We look for the strain along [111] under uniaxial stress that brings the minimum optical phonon frequency of FeSi (P2_13) to 98.57 cm⁻¹, to within 0.70 cm⁻¹, with SevenNet-0 calculations run in SevenNet. No setting other than -4.5, -3, -1.5 and 0 % can be run.

We start at 0 % and obtain 112.61 cm⁻¹. The first run used an end setting of the range and its result was too high, so only settings on one side remain. The next is −3 %, which gives 104.32 cm⁻¹.

The linear estimate from the last two runs is about −5.1 %, so the next run is at −4.5 %, the closest available setting: 98.97 cm⁻¹. That meets the target 98.57 cm⁻¹ within the tolerance. Search complete after three runs.